# Finding the share of S replaced by Se that gives ReWS4 (single layer) the wanted mean nearest-neighbour distance

For ReWS4 (single layer), we search for the share of S replaced by Se that gives a mean nearest-neighbour distance of 2.508 Å within 0.006 Å, calculating each setting with PBEsol in GPAW 26.7.0. Keep in mind that calculations are available only at 0, 25, 50, 75 and 100 %, so the answer has to be one of these settings.

Starting at 50 %, we find 2.421 Å. Since the result lies below the target and a single run shows no trend, we add a run at 0 %. It gives 2.382 Å. We moved away from the target, so the next run is at 75 %, in the opposite direction. It gives 2.456 Å. The last step went the right way but not far enough, so we go further, to 100 %. This gives 2.505 Å. The target is met within the tolerance, and the search is complete.